# Setting the volume per atom of GaCuS2 (P3m1) through the biaxial strain in the (10-10) plane

We determine the biaxial strain in the (10-10) plane for which the volume per atom of GaCuS2 (P3m1) comes to 19.056 Å³, within 0.040 Å³, by a sequence of calculations with PBE in the unnamed plane-wave code. At settings other than -2, -1, 0, +1 and +2 %, no runs could be done.

The calculation at 0 % serves as a starting point and gives 19.470 Å³. It is known that stretching a crystal usually gives it more volume. With the current value too high, the search therefore moves to −2 %, where the result is 19.051 Å³. This lies within the tolerance, and the search ends after two runs. Interpolation between the runs places a value of exactly 19.056 Å³ at about −1.98 %.